### A target effective electron mass among crystals of space group I-42m

We want to find, among 12 crystals of space group I-42m, a crystal whose effective electron mass is 1.178 mₑ, allowing 0.070 mₑ. The effective electron mass is calculated for one candidate after another with PBE in Quantum ESPRESSO 7.5.

For each candidate the band gap is known from earlier calculations, and the values are as follows.

| candidate | band gap (eV) |
|---|---|
| YAlIn2N4 | 1.1 |
| Cs3NbO8 | 2.9 |
| LaYAl2O6 | 3.7 |
| Mg2ZnCdS4 | 2.3 |
| Li3PS4 | 2.8 |
| Na2InAgH4O4 | 0.6 |
| Al4As3N | 0.7 |
| Li2Cu2SnS4 | 0.4 |
| Cs6ZnCdBr10 | 3.3 |
| ScTi2AuO6 | 0.6 |
| LuScAl2O6 | 3.1 |
| Hf3TiO8 | 3.4 |

In earlier results for crystals of space group I-42m, the band gap and the effective electron mass mostly rise together: a larger band gap tends to come with a larger effective electron mass. This informs which candidate we take.

The first candidate is LuScAl2O6, and its effective electron mass comes out as 1.329 mₑ. We are above the target, so we move to a smaller band gap and take Li3PS4 (2.8 eV). The result is 1.148 mₑ. The search is complete after two runs, since this crystal meets the requirement.